### Matching a desired volume per atom within crystals of space group P-4m2 that contain arsenic

Calculations with MACE-MPA-0 in MACE were performed for one candidate at a time, in order to identify among 12 crystals of space group P-4m2 that contain arsenic one whose volume per atom is 23.9 Å³, within 0.5 Å³.

The mean atomic mass of each candidate is already known and is listed below.

| candidate | mean atomic mass (u) |
|---|---|
| Al3Ga3As4P2 | 54.31 |
| Na2ZnFeAs2 | 52.84 |
| In2AsP | 83.88 |
| Nb2AsPO10 | 32.26 |
| In2SbAs | 106.58 |
| Na2MnCoAs2 | 51.62 |
| Ga2SbAs | 84.03 |
| Al2SbAs | 62.66 |
| B2SbAs | 54.58 |
| GaAlAs2 | 61.64 |
| GaBAs2 | 57.59 |
| CdSnAs2 | 95.24 |

In the search, use was made of the tendency, seen in earlier results for crystals of space group P-4m2 that contain arsenic, of a higher mean atomic mass to go mostly with a larger volume per atom.

The first candidate is Na2MnCoAs2, whose volume per atom was calculated as 18.6 Å³. As the value fell short of the target, Al2SbAs, whose mean atomic mass is higher at 62.66 u, was calculated next and gave 26.4 Å³. A straight line through the last two results places the target at a mean atomic mass of about 59.12 u. Of the remaining candidates, GaBAs2 comes nearest (57.59 u), and it gave 18.5 Å³. The two most recent results, joined by a straight line, point to a mean atomic mass of roughly 61.06 u. GaAlAs2, with 61.64 u, is the nearest remaining candidate, and its calculation gave 23.6 Å³. The result matches the target of 23.9 Å³, and the search among the crystals was ended.